The question: at which thickness of a hydrogen-capped film with (110) faces does the ionisation energy of SiGe (zinc blende) reach 5.04 eV, within 0.03 eV? Calculations with HSE06@PBE in GPAW 26.7.0 answer it. These calculations use structures that were relaxed with PBEsol. Runs are available only at 3.9, 5.9, 7.9 and 9.8 Å.

First run: at 9.8 Å, the result is 4.83 eV. The first run used an extreme setting. Its value is too low. Only settings on one side remain. The next run uses 7.9 Å. It gives 4.90 eV. The last step helped but fell short. Going on to 3.9 Å gives 5.37 eV. The results at 3.9 Å and 7.9 Å bracket the target. We try 5.9 Å, which lies between them. The result is 5.05 eV. At 5.9 Å the result is 5.05 eV, close enough to 5.04 eV. We stop here, after four runs.